**Matching a target transverse speed of sound among crystals that contain oxygen**

Which of 10 crystals that contain oxygen has a transverse speed of sound of 2.7 km/s, within 0.1 km/s? The transverse speed of sound is calculated with PET-OMAD-S in UPET, one candidate at a time.

The table below collects the volume per atom for every candidate, as found in earlier calculations.

```
candidate                  volume per atom (Å³)
ZrCu2WO6 (R-3)                             11.1
WMo2O9 (Cmmm)                              15.0
BeSO4 (I-4)                                11.9
MgZnO2 (P3m1)                              11.9
SrZrO3 (cubic perovskite)                  14.1
Si3GeO8 (Immm)                              8.2
Zn4Te3O (P-43m)                            23.0
Sr3SnO (Pm-3m)                             26.4
AlGaO3 (R3c)                                9.1
Na2Co4CuAgO8 (P-1)                          9.6
```

The choice is guided by a trend seen earlier for crystals that contain oxygen. Those with a larger volume per atom mostly show a lower transverse speed of sound.

The search begins with WMo2O9, whose transverse speed of sound is 4.7 km/s. Since the value lies above the target, we take Sr3SnO, whose volume per atom is larger at 26.4 Å³. Its result is 2.7 km/s. This crystal is the one that was looked for, so the search stops here.